The target was a defect formation energy of 5.540 eV, with a tolerance of 0.200 eV, and the candidates were 12 point defects in crystals that contain scandium. Each run used MACE-MPA-0 in MACE 0.3.16 and covered a single candidate.

Earlier calculations had given the outward shift of the neighbours for every candidate. These values are collected in the following table.

| candidate | crystal structure | defect | mean outward shift of neighbours (Å) |
|---|---|---|---|
| ScSb | rock salt | Sc-on-Sb antisite, cell of 32 atoms | 0.1 |
| ScAlIn2O6 | R3 | In vacancy (site 1 of 2), cell of 39 atoms | 0.2 |
| ScInSi2O7 | C2 | Si vacancy, cell of 32 atoms | 0.3 |
| YSc2In2N5 | R3m | Sc-on-In antisite (site 1 of 2), cell of 30 atoms | 0.0 |
| ScInCu | P6_3/mmc | In vacancy, cell of 35 atoms | −0.1 |
| ScInCdO4 | R3m | In vacancy, cell of 27 atoms | 0.3 |
| Sc3AlN4 | P4/mmm | N vacancy (next to 6 Sc), cell of 31 atoms | 0.1 |
| ScCoTe | P-43m | Co-on-Sc antisite (4-fold site), cell of 24 atoms | −0.1 |
| ScAlCu2O4 | P-3m1 | O vacancy (next to 3 Al and 1 Cu), cell of 31 atoms | 0.0 |
| ScAl2In3N6 | P3m1 | N vacancy (next to 3 Al and 1 In), cell of 35 atoms | 0.0 |
| ScVSi2 | Pmn2_1 | Si vacancy (next to 4 Sc, 2 Si and 3 V), cell of 31 atoms | 0.0 |
| ScTaC2 | R-3m | Sc vacancy, cell of 27 atoms | 0.1 |

Among point defects in crystals that contain scandium, earlier results showed that the defect formation energy was mostly higher where the outward shift of the neighbours was larger. The search followed this trend.

The first candidate was the Sc-on-In antisite in YSc2In2N5, whose defect formation energy came out as −4.436 eV.

The last value fell short of the target, so the In vacancy in ScInCdO4, with its larger outward shift of the neighbours of 0.3 Å, was calculated next, giving 7.273 eV.

Since the last result was too high, a candidate with a smaller outward shift of the neighbours was taken. For the In vacancy in ScAlIn2O6 (0.2 Å), 6.920 eV was obtained.

Being too high, the result led to the choice of the Sc-on-Sb antisite in ScSb, a crystal with a smaller outward shift of the neighbours of 0.1 Å, which yielded 5.471 eV.

This crystal fell within the tolerance, so the search was complete after four runs.